# Searching crystals of space group P6_3/mmc that contain nitrogen for a wanted formation energy

Here we have 8 crystals of space group P6_3/mmc that contain nitrogen, and we look for one with a formation energy of -0.5893 eV/atom, within 0.0600 eV/atom. The formation energy is calculated for one candidate at a time with LDA in SIESTA 5.4.2.

Earlier calculations give us the mean nearest-neighbour distance of every candidate, listed here:

```
candidate  mean nearest-neighbour distance (Å)
ScN                                       2.12
InSn2N                                    2.62
Ti4AlN3                                   2.15
Hf4AlN3                                   2.30
WMoN2                                     2.15
Ti2InN                                    2.28
Zr2InN                                    2.45
BN                                        1.45
```

Earlier results tell us something useful about crystals of space group P6_3/mmc that contain nitrogen: when the mean nearest-neighbour distance is larger, the formation energy is mostly higher as well. This guides which candidate we pick. For Ti2InN, the first one we try, the formation energy is -1.4788 eV/atom. Too low. So we look for a larger mean nearest-neighbour distance and choose InSn2N, at 2.62 Å. Its result is 0.0713 eV/atom. With a straight line through the last two results, the target should be at a mean nearest-neighbour distance of about 2.48 Å. Nearest to that among the rest is Zr2InN, at 2.45 Å, which gives -1.4686 eV/atom. Here the search comes to an end without a hit. To see why, look at the range: based on what we have computed and the rule behind the search, the mean nearest-neighbour distance should sit between 2.45 Å and 2.62 Å. Every candidate still left lies outside it. Of the crystals we did compute, InSn2N came closest, with 0.0713 eV/atom.